Here we have 12 crystals that contain tungsten, and we want the one whose volume per atom is 13.184 Å³, give or take 0.300 Å³. The volume per atom of each candidate gets calculated with PET-OMat-S+D3(BJ) in UPET, one after the other. Here is the mean atomic mass of each candidate, which is already known:

\begin{tabular}{lr}
\hline
candidate & mean atomic mass (u) \\
\hline
WTeS (C2/m) & 114 \\
W4Se3S5 (Pm) & 94 \\
GaCuW2O8 (P2) & 52 \\
WMo2Te3Se3 (Cm) & 111 \\
Au2WS4 (P-42m) & 101 \\
WMoSi4 (P2) & 65 \\
WMoSe4 (P-3m1) & 99 \\
W3MoTe2SeS5 (Pm) & 95 \\
Cu2WSe2S2 (P2) & 76 \\
W4SeS7 (P3m1) & 87 \\
W3TeS5 (Cm) & 93 \\
W2Mo2Te3S5 (Cm) & 92 \\
\hline
\end{tabular}

Going by earlier results for crystals that contain tungsten, those whose mean atomic mass is higher mostly have a volume per atom that is larger. That steers the next pick.

Starting with WMo2Te3Se3, we get a volume per atom of 21.842 Å³. The result exceeds the target, and the search turns to a lower mean atomic mass. The choice is WMoSi4, at 65 u, which yields 13.121 Å³. So this is the crystal we were looking for.